Problem: find the share of Sb replaced by Bi at which the mean nearest-neighbour distance of InSb (zinc blende) reaches 2.887 Å within 0.004 Å. The mean nearest-neighbour distance is calculated with LDA in VASP. Runs can be performed at 0, 25, 50, 75 and 100 %, and at no other setting.

At 0 % the calculation yields 2.797 Å. With 25 %, the next run gives 2.813 Å. This setting was chosen because the first run, made at the outermost available setting, gave a value below the target, which leaves settings on one side only. The change was in the correct direction but too small. Continuing to 75 % gives 2.842 Å. The previous step did not go far enough, so the setting is moved on in the same direction, to 100 %. This gives 2.886 Å. The result lies within the tolerance, so the search ends here.